**Search among crystals of two elements for a given electronic permittivity**

Search among 10 crystals of two elements for an electronic permittivity of 5.01, within 0.10. Each candidate is calculated separately with PBE, using the unnamed plane-wave code. The following table lists the band gap of each candidate, known from earlier calculations.

```
candidate,band gap (eV)
InCl (Cmcm),1.42
AgBr (rock salt),0.69
CsAu (CsCl type),1.08
ZnF2 (P4_2/mnm),3.52
NaF (rock salt),6.09
Na2Se (antifluorite),2.01
MgSe (wurtzite),2.56
SnO2 (P6_222),1.85
HfO2 (P4_2/nmc),4.67
CaO (rock salt),3.66
```

The choice is guided by earlier results for crystals of two elements: in these, a larger band gap mostly comes with a lower electronic permittivity.

SnO2 is calculated first and gives 3.12. The last result is too low, so the next candidate has a smaller band gap: AgBr, with 0.69 eV. It gives 5.92. Fitting a straight line to the last two results gives a band gap of roughly 1.07 eV. Of those left, CsAu (1.08 eV) is nearest, and its value is 4.97. The result is within the tolerance, so this is the crystal that was looked for.